Question: which biaxial strain in the (100) plane brings the density of ZrTiO4 (Cmmm) to 4.93 g/cm³, within 0.01 g/cm³? We use PBEsol calculations in VASP to find out. Only the settings -1.6, -0.8, 0, +0.8 and +1.6 % can be used for the runs.

The search starts at 0 %, with a result of 4.87 g/cm³.

The value so far is too low. Since stretching a crystal usually lowers its density, we move to -0.8 %. It gives 4.93 g/cm³.

That meets the target of 4.93 g/cm³. No more runs are needed.